Among 10 crystals that contain cerium, we look for one whose formation energy comes to −0.480 eV/atom, allowing 0.090 eV/atom. The formation energy is obtained with PBEsol in VASP, candidate by candidate.

Values of the mean nearest-neighbour distance, known from earlier calculations, are available for all candidates and are gathered below.

| candidate | mean nearest-neighbour distance (Å) |
|---|---|
| CeSm (P4/mmm) | 3.3305 |
| CeNiSn (P6_3/mmc) | 2.7637 |
| LaCeRu4 (F-43m) | 2.8100 |
| Ce2ZrSe6 (P-3m1) | 2.8135 |
| CeAg2P2 (P4/nmm) | 2.5812 |
| CeTl3F6 (Fm-3m) | 2.4985 |
| Ce2YScO6 (P3m1) | 2.2300 |
| CeRh3B (Pm-3m) | 2.2620 |
| CeIr2Si2 (I4/mmm) | 2.5469 |
| Ce4MnFe3Si4 (P-4m2) | 2.5026 |

Previous results for crystals that contain cerium indicate that a larger mean nearest-neighbour distance mostly comes with a higher formation energy. Candidates are chosen with this in mind.

For Ce4MnFe3Si4, the first candidate, the calculation gives −0.608 eV/atom. The result lies below the target. The next candidate therefore has a larger mean nearest-neighbour distance, namely CeIr2Si2 at 2.5469 Å, and gives −1.056 eV/atom. The result for CeIr2Si2 moved away from the target, against the rule of thumb, so the mean nearest-neighbour distance is evidently not all that counts. The search therefore continues. Since the value falls short of the target, the search moves to CeNiSn, whose mean nearest-neighbour distance of 2.7637 Å is larger. Its result is −0.528 eV/atom. Here the target of −0.480 eV/atom is met, and the crystal in question has been found after three runs.